The search covers 11 crystals of the CsCl type and looks for a maximum zone-centre phonon frequency without LO shift of 263.33 cm⁻¹ within 5.00 cm⁻¹. Each candidate is calculated in turn with PET-OMat-S in UPET.

The table lists the volume per atom for each candidate, taken from earlier calculations.

```
candidate,volume per atom (Å³)
CoMo,13.5
TiPd,16.0
EuCu,24.1
TaRu,15.9
CuIr,13.2
YCu,20.9
GaCo,12.0
GaNi,12.4
DyZn,22.7
CoSi,10.8
ZnNi,12.0
```

Within crystals of the CsCl type, candidates with a larger volume per atom have mostly shown a lower maximum zone-centre phonon frequency without LO shift in earlier results, which directs the selection. Run 1: CuIr, giving 230.81 cm⁻¹. Next, with a smaller volume per atom: CoSi (10.8 Å³), giving 264.92 cm⁻¹. This crystal is the one sought, and the search ends.